Runs with MACE-MPA-0+D3(BJ) in MACE 0.3.16 are used to find the pressure at which Al3In2As3P2 (R3m) reaches a density of 4.386 g/cm³. A deviation of up to 0.020 g/cm³ is accepted. We can run at 0, 2, 4 and 8 GPa. No other settings are possible.

We start at 0 GPa. The result is 4.186 g/cm³. So far the result is too low. Since pressure raises the density, the next run uses 4 GPa. The result is 4.386 g/cm³. This falls within the tolerance of the target value, 4.386 g/cm³. The search ends after two runs.